A value of the strain along [100] under uniaxial stress is looked for at which the minimum direct gap of TiO2 (Pnma) lies within 0.01 eV of 3.29 eV. The calculations are done in GPAW with PW91. The structures were not relaxed in these calculations. They had already been relaxed with PBEsol. It should be kept in mind that runs are possible at 0, +0.5, +1 and +1.5 % and at no other settings.

The first run is made at 0 %, and a value of 3.35 eV is obtained. The first run was made at an end of the range, and the value obtained was too high. Only the settings on one side therefore remain, so +1 % is tried next. It gives 3.23 eV. From the last two runs, a straight line gives about +0.50 % for the target. The closest available setting, +0.5 %, is chosen, and 3.29 eV is found. This is within the tolerance, so the search is complete.